Using r2SCAN in the unnamed plane-wave code, we calculate the minimum direct gap of 12 films with (100) faces one after the other until one of them comes within 0.1 eV of 3.0 eV. We start from results that are already available. Earlier calculations give the following values of mean nearest-neighbour distance for the candidates.

```
candidate        crystal structure    film  mean nearest-neighbour distance (Å)
LaTaO4(100)                  I-4m2   4.0 Å                               1.9686
KAgSb2S4(100)                   C2  17.1 Å                               2.5262
TiWO5(100)                  Pmn2_1   5.7 Å                               1.7752
ZrSO(100)                   P4/nmm  10.7 Å                               2.3084
MgAg2GeTe4(100)              I-42m   9.5 Å                               2.6317
GaCuO2(100)                 Pna2_1   8.0 Å                               1.8407
AlGa2N3(100)                  Imm2   4.7 Å                               1.8397
Pb7Se2S5(100)                 C2/m   8.2 Å                               2.7408
Cd2SiSnP4(100)                 I-4   5.8 Å                               2.3614
Cd3Hg2SeS4(100)              I-4m2   8.3 Å                               2.5003
GeO2(100)                   rutile   8.9 Å                               1.8435
LiSiNO(100)                 Pca2_1  13.1 Å                               1.6940
```

In films with (100) faces, as earlier results show, the minimum direct gap mostly decreases as the mean nearest-neighbour distance becomes larger. This served as our guide in the search.

For Cd2SiSnP4(100), the first candidate, the calculated minimum direct gap is 1.3 eV.

To bring the value up, we take GeO2(100), which has a smaller mean nearest-neighbour distance (1.8435 Å). This gives 3.0 eV.

This crystal therefore meets the requirement, which completes the search after two runs.